The biaxial strain in the (0001) plane at which the volume per atom of La2PN (R-3m) reaches 21.641 Å³, within 0.060 Å³, is determined from PET-MAD-S 1.6 calculations performed with UPET 0.3.1. Only the settings -4.5, -3, -1.5 and 0 % were accessible to the calculations.

At 0 %, a value of 21.999 Å³ is obtained.
The current value was too high. Given that stretching a crystal usually gives it more volume, a run at -1.5 % was carried out, and 21.647 Å³ was found.
The result falls within the tolerance, and the search was terminated at this point.